**Selection of a crystal with a target formation energy from crystals that contain hafnium**

Which of 16 crystals that contain hafnium has a formation energy of -2.6649 eV/atom, within 0.1000 eV/atom? The candidates are calculated one by one with PBEsol in VASP 6.6.1. Values of the mean nearest-neighbour distance, known from earlier calculations, are tabulated below for all candidates.

| candidate | mean nearest-neighbour distance (Å) |
|---|---|
| Hf2AlC3 (P-3m1) | 2.241 |
| HfNb3N4 (Pm-3m) | 2.203 |
| Ca3HfCrO7 (I4mm) | 2.036 |
| ZrHfSi2O8 (Pm) | 1.739 |
| HfNb2CN2 (C2/m) | 2.186 |
| ZrHfTa2O8 (I-4) | 2.008 |
| HfTiV2Si4 (R3m) | 2.494 |
| HfTa2WMo2C6 (Pm) | 2.164 |
| HfSnO3 (R3m) | 2.060 |
| ZrHf2MoN4 (P3m1) | 2.234 |
| CeHfO4 (P4/nmm) | 2.239 |
| HfZnO3 (R3c) | 2.003 |
| HfTiZn2Cd2Pd2 (Pmm2) | 2.731 |
| HfSi3Ge2N8 (C2) | 1.769 |
| SrHfCu8Ge2 (Cmmm) | 2.536 |
| BaY2HfO6 (R32) | 2.111 |

Earlier results for crystals that contain hafnium show that those with a larger mean nearest-neighbour distance mostly have a higher formation energy. This guides the choice of candidates.

1. A first calculation for ZrHf2MoN4 yields -1.2992 eV/atom.
2. With the value too high, HfZnO3 is chosen next for its smaller mean nearest-neighbour distance of 2.003 Å. Its result is -2.7294 eV/atom.

The result matches the target of -2.6649 eV/atom, so this is the crystal that was looked for.